Which of the crystals of three elements has the target band gap?

Which of 12 crystals of three elements has a band gap of 4.6 eV, within 0.1 eV? We calculate the band gap one candidate at a time with HSE06@PBE in GPAW. All calculations start from structures relaxed with PBE.

For every candidate, the mean atomic mass is known in advance. Here they are:

```
candidate  structure  mean atomic mass (u)
GaHO2           Pnnm                  25.7
LiSi2N3       Cmc2_1                  17.5
Nb2PbO6           R3                  54.3
Na2AuP          Cmcm                  68.5
ZnCd4Se5         R3m                  91.0
MgSnAs2        I-42d                  73.2
CdSn3O4           Cm                  66.6
YTaO4          P-4m2                  55.6
SiSb2O5       Cmc2_1                  44.0
K5NaSe3        P-62m                  50.6
Ag3AsSe3         R3c                  90.8
Mg4Te3Se       P-43m                  69.9
```

In earlier results for crystals of three elements, the ones whose mean atomic mass is higher mostly have a band gap that is smaller, so the mean atomic mass is a useful guide here.

First up is ZnCd4Se5, with a band gap of 1.3 eV. Below the target. K5NaSe3 has a lower mean atomic mass, 50.6 u, and gives 1.9 eV. Too low a value calls for a lower mean atomic mass. The candidate LiSi2N3, with 17.5 u, is calculated next and gives 6.5 eV. Drawing a straight line through the last two points, the target should sit at a mean atomic mass near 31.2 u. The closest remaining candidate is GaHO2 at 25.7 u, which gives 4.6 eV. This crystal meets the requirement, which finishes the search after four runs.